We set out to find which of 10 crystals that contain tantalum has a Debye temperature of 506 K, within 10 K, calculating the Debye temperature with LDA in SIESTA 5.4.2 for one candidate at a time.

The volume per atom of each candidate is known from earlier calculations and is listed in the table below.

| candidate | structure | volume per atom (Å³) |
|---|---|---|
| Ba2ZrTaO6 | Fm-3m | 13.755 |
| TaAl3 | I4/mmm | 15.138 |
| HfTaGe2 | P4/mmm | 17.980 |
| Rb3TaO8 | I-42m | 15.255 |
| TaN | WC type | 10.397 |
| Li3TaS4 | P-43m | 25.873 |
| HfTaSi2 | P4/mmm | 17.083 |
| TaC | rock salt | 10.733 |
| TaW | CsCl type | 16.183 |
| TaCo6W | P-6m2 | 11.059 |

The selection was guided by the trend seen earlier for crystals that contain tantalum, in which a larger volume per atom mostly comes with a lower Debye temperature. For TaN, the first candidate, the Debye temperature turned out to be 629 K. This is too high, so we turned next to a crystal with a larger volume per atom, namely Ba2ZrTaO6, whose volume per atom is 13.755 Å³. It gave 504 K. This is the crystal that was sought, so the search ended here after two runs.